Among 11 crystals that contain carbon, a crystal with a minimum direct gap of 2.01 eV within 0.20 eV is sought. The minimum direct gap is obtained for one candidate after another from HSE06@PBE calculations in GPAW. The crystal structures used here had previously been relaxed with PBEsol.

Known values of the mean atomic mass for the candidates are as follows.

| candidate | structure | mean atomic mass (u) |
|---|---|---|
| SnH5CI3N2 | Amm2 | 45 |
| CO2 | P4_32_12 | 15 |
| BaCdC2O6 | R-3m | 37 |
| SnC5N8 | I-4 | 21 |
| SiCO4 | P6_3 | 17 |
| Ga2CS | P3m1 | 46 |
| Si3SnC4 | P-43m | 31 |
| KCSN | Pbcm | 24 |
| KCaCO3F | P-6m2 | 23 |
| CS2 | Ima2 | 25 |
| SiC7 | P3m1 | 14 |

The selection relies on a trend seen in earlier results for crystals that contain carbon: those with a higher mean atomic mass mostly have a smaller minimum direct gap.

For CO2, the first candidate, the calculated minimum direct gap is 9.19 eV. With the result too high, a candidate with a higher mean atomic mass is selected, namely Ga2CS at 46 u. It yields 2.08 eV. The search is therefore complete, with this crystal as the result after two runs.